**Choice of the biaxial strain in the (110) plane for a wanted band gap in SnO2 (P4_2/mnm)**

The band gap of SnO2 (P4_2/mnm) is to be brought to 1.60 eV, within 0.04 eV. The required biaxial strain in the (110) plane is found by runs with r2SCAN+D3(BJ), done in the unnamed plane-wave code. Only the settings -1.2, 0, +1.2 and +2.4 % are available for runs.

The starting point is +2.4 %. There, 1.35 eV is found.

Too low a value was returned by the first run. That run had been made at an extreme setting. For this reason the remaining candidates all lie on one side, and +1.2 % is taken next. The result is 1.60 eV. The result is close enough to 1.60 eV, and the search is complete.